We search 11 silicon vacancies in crystals that contain carbon for a defect formation energy of 7.2 eV, within 0.3 eV, running PET-MAD-S 1.6 in UPET 0.3.1 for one candidate at a time.

We start from the maximum shift of a host atom of each candidate, known from earlier calculations:

```
candidate   crystal structure                                                defect  max. shift of a host atom (Å)
Si7Ge6C                    Cm            Si vacancy (site 5 of 7), cell of 27 atoms                          0.571
Si9GeC2                    Cm            Si vacancy (site 9 of 9), cell of 23 atoms                          0.508
Si6SnC                    R3m  Si vacancy (next to 3 Si and 1 Sn), cell of 31 atoms                          0.849
Si6GeSn3C2                 P3            Si vacancy (site 2 of 2), cell of 35 atoms                          0.490
Si2GeC                 Pmn2_1            Si vacancy (4-fold site), cell of 31 atoms                          0.404
TiSi2C3                  P3m1            Si vacancy (site 2 of 4), cell of 47 atoms                          0.310
Si2Ge5C5                   Pm            Si vacancy (3-fold site), cell of 23 atoms                          1.989
Si4Ge3SnC2                 Cm            Si vacancy (site 3 of 4), cell of 29 atoms                          0.405
NbSi3C4                  P3m1            Si vacancy (site 3 of 3), cell of 31 atoms                          0.277
SiC                        Cm            Si vacancy (site 6 of 6), cell of 23 atoms                          0.773
Si5GeSnC5                  Cm            Si vacancy (site 4 of 5), cell of 35 atoms                          1.852
```

For silicon vacancies in crystals that contain carbon, earlier results show that the defect formation energy is mostly lower where the maximum shift of a host atom is larger. We let this guide the search.

Candidate one: the Si vacancy in Si7Ge6C. Result: 2.5 eV. Because the result is too low, the Si vacancy in TiSi2C3 is calculated next. Its maximum shift of a host atom of 0.310 Å is smaller, and it yields 7.3 eV. The value is within the tolerance, so the search ends with this crystal after two runs.